### Finding a target density among crystals that contain tantalum

Which of 10 crystals that contain tantalum has a density of 6.950 g/cm³, within 0.300 g/cm³? To find out, the density is calculated for one candidate at a time with PBEsol in GPAW. The following table gives the known mean atomic mass of each candidate.

```json
[
  {"candidate": "Ti3Ta2Si", "structure": "P6_3/mmc", "mean atomic mass (u)": 88.9},
  {"candidate": "TaSiC2", "structure": "Pmm2", "mean atomic mass (u)": 58.3},
  {"candidate": "Hf2Ta", "structure": "P3m1", "mean atomic mass (u)": 179.3},
  {"candidate": "Ba2TaBiSe6", "structure": "Fm-3m", "mean atomic mass (u)": 113.8},
  {"candidate": "TaAg", "structure": "P4/nmm", "mean atomic mass (u)": 144.4},
  {"candidate": "ZrTa2NbN4", "structure": "P2/m", "mean atomic mass (u)": 75.3},
  {"candidate": "Ta2Mo3", "structure": "C2/m", "mean atomic mass (u)": 129.9},
  {"candidate": "Ti3TaSi4", "structure": "Pmmm", "mean atomic mass (u)": 54.6},
  {"candidate": "Sc2TaNbO8", "structure": "P2", "mean atomic mass (u)": 41.0},
  {"candidate": "TaAu3Te2Se2", "structure": "Cmm2", "mean atomic mass (u)": 148.1}
]
```

Earlier results for crystals that contain tantalum show that those with a higher mean atomic mass mostly have a higher density as well. This trend guides the choice of which candidate to try next.

For the first candidate, Ti3Ta2Si, the density is found to be 9.286 g/cm³. That result is too high, so a crystal with a lower mean atomic mass comes next: Ti3TaSi4, whose mean atomic mass is 54.6 u. It gives 6.241 g/cm³. Drawing a straight line through the two latest results, we expect the target near a mean atomic mass of 62.6 u. The closest remaining candidate is TaSiC2 (58.3 u), which yields 8.451 g/cm³. At this point the search comes to an end without finding the crystal it was after. Both the guiding rule and the earlier results indicate a mean atomic mass between 54.6 u and 58.3 u, but among the candidates not yet tried there is none whose mean atomic mass lies between these bounds. The closest of the computed values was that of Ti3TaSi4, namely 6.241 g/cm³.